To find the biaxial strain in the (10-10) plane that brings the mean nearest-neighbour distance of InN (wurtzite) to 2.1612 Å (within 0.0007 Å), I ran a series of PBEsol calculations in VASP. Keep in mind that I can only compute at -0.75, 0, +0.75 and +1.5 %.

At 0 % the first calculation gives 2.1572 Å. The result so far is too low, and stretching a crystal usually moves its atoms apart. That points to +1.5 %, and the run there gave 2.1647 Å. From a linear estimate on the last two runs, the target should be at about +0.80 %. I went with +0.75 %, the nearest option, and it gives 2.1610 Å. That meets the target within the tolerance, after three runs.